Searching among crystals that contain tin for a target band gap

Task: among 13 crystals that contain tin, find one with a band gap of 2.09 eV to within 0.10 eV. Candidates are calculated one after another with r2SCAN in VASP.

Earlier calculations give the formation energy for all candidates, collected in this table.

| candidate | structure | formation energy (eV/atom) |
|---|---|---|
| In2CdSnAsP3 | Cm | -0.2741 |
| Nb3Pt3Si2GeSn | Pm | -0.4496 |
| Cu3Ag9Sn4 | Pm | 0.0587 |
| Rb2SnF6 | Fm-3m | -2.9664 |
| CuSn2Pb2 | Ccc2 | 0.1153 |
| Si4GeSn | C222_1 | 0.0872 |
| SiSn2C5 | P3m1 | 1.0983 |
| Ca2TiSnO6 | P4mm | -2.8943 |
| Ge12SnPb3 | Pm | 0.1229 |
| SnSiO4 | Cc | -2.2281 |
| Zr3Hf3AlSn | R-3 | -0.2628 |
| BaCaSn2O6 | P4/mmm | -2.4310 |
| Cs2GeSnBr6 | P4/mmm | -1.3944 |

For crystals that contain tin, past results show formation energy and band gap mostly moving in opposite directions: a higher formation energy, a smaller band gap. That steers the search.

First candidate: Cs2GeSnBr6, with a band gap of 0.24 eV. Too low, so we chose BaCaSn2O6, with a lower formation energy of -2.4310 eV/atom. It gives 2.04 eV. That settles it: this is the crystal we were looking for.